# Matching a wanted density within crystals of three elements: a computational search

Which of 14 crystals of three elements has a density of 9.629 g/cm³, within 0.200 g/cm³? We calculate the density one candidate at a time with r2SCAN in VASP. The candidates and their known mean atomic mass are as follows.

| candidate | structure | mean atomic mass (u) |
|---|---|---|
| InCu6Sn | P4/mmm | 76.9 |
| Ta3Nb5N8 | P-6m2 | 70.0 |
| AlIn2N3 | I-4m2 | 49.8 |
| Ta3Nb3W2 | Pmmm | 148.7 |
| Nb6CN2 | P-3m1 | 66.4 |
| Ca2Co2O5 | P4/mmm | 30.9 |
| In6SbAs5 | P3m1 | 98.8 |
| TaNbGe4 | F222 | 94.1 |
| Cr2CdSe4 | spinel | 76.0 |
| Hg3Te2Se | C222_1 | 156.0 |
| Ga4P3N | Cm | 48.2 |
| AgSbS2 | Pnma | 73.4 |
| Cu3SbS4 | I-43m | 55.1 |
| InAgO | P4/mmm | 79.6 |

We are guided by a trend from earlier results for crystals of three elements: a higher mean atomic mass mostly comes with a higher density.

We start with Cu3SbS4, which gives 5.095 g/cm³.

The value is too low, and TaNbGe4, having a higher mean atomic mass of 94.1 u, is therefore examined. It gives 9.620 g/cm³.

With this result the crystal meets the target of 9.629 g/cm³, and we stop after two runs.